**Band gap of W2Mo2Se7S (Cm) as a function of biaxial strain in the (100) plane**

Sought here is the biaxial strain in the (100) plane at which W2Mo2Se7S (Cm) attains a band gap of 1.027 eV, within 0.030 eV, as calculated with GFN1-xTB in tblite 0.8.0. Only the following settings are available for the runs: -1.5, -0.75, 0, +0.75 and +1.5 %.

A first run at 0 % results in 1.174 eV.

One run leaves the direction open, and the value is too high. The second run, at -1.5 %, gives 1.181 eV.

As the last step led away from the target, +1.5 % is tried next, giving 0.950 eV.

From a linear estimate through the last two runs, the target lies at about +0.50 %. The closest setting, +0.75 %, gives 1.075 eV.

Neither +0.75 % nor +1.5 % comes within the tolerance, although their results enclose 1.027 eV and no setting lies between them. Of the two, +0.75 % is closer, with 1.075 eV. Interpolating linearly gives about +1.04 % as the point where 1.027 eV would be reached.